**Finding the share of Cd replaced by Hg at which CdO (rock salt) reaches a given maximum zone-centre vibration frequency**

Calculations with LDA in SIESTA are used to find the share of Cd replaced by Hg that brings the maximum zone-centre vibration frequency of CdO (rock salt) to 412.53 cm⁻¹, within 3.00 cm⁻¹. Calculations are available only at the following settings: 0, 25, 50, 75 and 100 %.

Starting at 25 %, the value comes out as 400.12 cm⁻¹. Since the value is too low and its trend unknown, a second run is made at 50 %. It yields 391.35 cm⁻¹. The last step led away from the target. At 0 %, on the other side, the value is 412.33 cm⁻¹. The value falls inside the tolerance around the target, 412.53 cm⁻¹, and the search ends.